At what biaxial strain in the (001) plane does the density of Ti2NbN3 (I4/mmm) come to 6.33 g/cm³, within 0.01 g/cm³? To find out, we ran r2SCAN calculations in VASP at several settings. Runs are only possible at the following settings: 0, +0.75, +1.5 and +2.25 %.

A first run at 0 % comes out at 6.40 g/cm³.

Our current value is too high. Physics points the way here: stretching a crystal usually lowers its density. Following that, we moved to +0.75 % and obtained 6.33 g/cm³. The result is within the tolerance, which completes the search after two runs.